Which of the 13 crystals that contain germanium has a mean nearest-neighbour distance of 2.67 Å, within 0.04 Å? To answer this, candidates were calculated one after another with PET-OMAD-S in UPET 0.3.1.

For each candidate the mean atomic mass is already available, and the values are listed below.

| candidate | structure | mean atomic mass (u) |
|---|---|---|
| ZrWGe | Ima2 | 115.90 |
| Si2Ge3SnN8 | R-3m | 36.06 |
| CoNiGe2 | Pmc2_1 | 65.72 |
| TiPt3Si3Ge | Pm | 98.75 |
| SiGe2Pb | Pmn2_1 | 95.14 |
| SiGe2Sn2Pb3 | Fmm2 | 129.05 |
| BaGe3 | R-3m | 88.81 |
| Sr10Si3Ge3 | F222 | 73.65 |
| HfSiGe2N4O2 | P1 | 43.99 |
| Si5Ge3 | Cm | 44.79 |
| GeTe | R3m | 100.11 |
| Ge2Bi2Te5 | Cm | 133.47 |
| SiGeSnPb | Pm | 106.66 |

For crystals that contain germanium, previous calculations indicate that those with a higher mean atomic mass mostly also have a larger mean nearest-neighbour distance, and the next candidate was chosen on this basis.

The first candidate, SiGeSnPb, gave a mean nearest-neighbour distance of 2.56 Å.

Since the value was too low, ZrWGe was calculated next, its mean atomic mass of 115.90 u being higher. The result was 2.66 Å.

As the value lies within the tolerance, this is the crystal sought, found after two runs.